# Tuning the lattice parameter a of Zr3HfO8 (C2/m) by share of Zr replaced by Sn

Calculations with PBE, carried out in CP2K, are used to find the share of Zr replaced by Sn at which Zr3HfO8 (C2/m) has a lattice parameter a of 9.7095 Å, to within 0.0040 Å. At settings other than 0, 33.3, 66.7 and 100 %, no runs could be done.

The search begins at 33.3 %, where the result is 9.7487 Å. This value is too high. Since a single run does not indicate in which direction to proceed, a second run is made at 0 %. It gives 9.7640 Å. The step was in the wrong direction. Going to the opposite side, at 66.7 %, gives 9.7101 Å. The deviation from the target is now within the tolerance, and the search is concluded.